We searched for the biaxial strain in the (0001) plane that brought the density of MgSnN2 (P3m1) to 5.016 g/cm³, within 0.009 g/cm³, using MACE-MPA-0+D3(BJ) calculations in MACE 0.3.16. Only the settings -3, -2, -1 and 0 % were accessible to the calculations.

A first run was made at -2 %. It gave 5.145 g/cm³. The next setting followed from physics: stretching a crystal usually lowers its density. As the value was too high, we ran -1 %, which gave 5.081 g/cm³. Drawing a straight line through the last two results gave about 0.0 % for the target. The run at 0 %, the nearest possible setting, gave 5.021 g/cm³. This was within the tolerance, and the search ended there.